Calculations with PBEsol, carried out in Quantum ESPRESSO 7.5, were used to determine the strain along [0001] under uniaxial stress at which the uniaxial stress of Al3Sb2As (P3m1) equals 1.32 GPa within 0.30 GPa. The search is restricted to the computed settings, namely -3, -1.5, +1.5 and +3 %.

The first run, at −1.5 %, gives −1.50 GPa.
As more stretching needs more tensile stress, and the value obtained so far was too low, the search continued with +1.5 %. The result was 1.49 GPa.
This is within the tolerance, and the search ends here.
An interpolation between the runs places the exact value of 1.32 GPa near +1.33 %.